**Cs4TiSnCl12 (P4/mmm): pressure required for a target mean nearest-neighbour distance**

At which pressure does the mean nearest-neighbour distance of Cs4TiSnCl12 (P4/mmm) come to 2.643 Å, within 0.002 Å? This is determined with PBEsol in VASP. The accessible settings are limited to 0, 0.5, 1 and 2 GPa.

At 0.5 GPa, the first run yields 2.654 Å. The result is too high. It is known that pressure usually brings the atoms closer together, which points to 1 GPa. The run at 1 GPa gives 2.643 Å. This lies within tolerance, so the search stops after two runs.